**A screen of indium-doped crystals for a chosen change in volume per atom**

Which of 12 indium-doped crystals has a change in volume per atom of 4.200 %, within 0.200 %? We calculate the change in volume per atom one candidate at a time with LDA in VASP.

For each candidate, the distance to the site's neighbours from earlier calculations is as follows.

```
candidate	crystal structure	defect	mean distance to neighbours (Å)
Mg2SiGeO6	R3	In-doped, cell of 40 atoms	2.09
SnPbSe2	R-3m	In-doped, cell of 28 atoms	2.98
GaAlP2	Cm	In-doped, cell of 32 atoms	2.49
Mg2ZnO3	P3m1	In-doped, cell of 36 atoms	2.10
HfGeO4	Cmmm	In-doped, cell of 24 atoms	2.14
Ti4AlGeC2	P-6m2	In-doped, cell of 32 atoms	2.91
Al2CdS4	spinel	In-doped, cell of 28 atoms	2.48
Al4CuPt	I422	In-doped, cell of 24 atoms	3.01
Al4GaCuO8	F-43m	In-doped, cell of 28 atoms	2.12
Ge2SnTe2Se	P3m1	In-doped, cell of 24 atoms	3.03
Au5Sn	R32	In-doped, cell of 24 atoms	2.90
SiC	zinc blende	In-doped, cell of 54 atoms	2.11
```

For indium-doped crystals, earlier results mostly pair a larger distance to the site's neighbours with a smaller change in volume per atom. Candidates are picked with this in mind.

First up is In-doped Al4CuPt: 1.658 %. Below target, so we choose a smaller distance to the site's neighbours. In-doped Al2CdS4 (2.48 Å) gives 0.706 %. Contrary to the rule of thumb, In-doped Al2CdS4 moved further from the target. Distance to the site's neighbours alone does not decide the outcome, and we carry on. With the result too low, we turn to In-doped Mg2SiGeO6, which has a smaller distance to the site's neighbours (2.09 Å). Result: 4.068 %. This crystal is the one sought, so the search ends after three runs.